BaSrTi2O6 (P4/mmm): the biaxial strain in the (001) plane required for a specified density

The aim was to find the biaxial strain in the (001) plane at which the density of BaSrTi2O6 (P4/mmm) reached 5.52 g/cm³ within 0.01 g/cm³. This was determined from PET-OMat-S calculations in UPET 0.3.1. The grid of settings comprised -2, -1, 0, +1 and +2 % only.

The search began at 0 %, where the value was 5.45 g/cm³. Because stretching a crystal usually lowers its density, and the result up to that point was too low, -2 % was chosen next. It gave 5.60 g/cm³.

The straight line through the previous two runs crossed the target at about -0.9 %. At -1 %, the setting nearest to this, the value was 5.52 g/cm³. This agreed with the target of 5.52 g/cm³ within the tolerance, and no more runs were needed after three runs.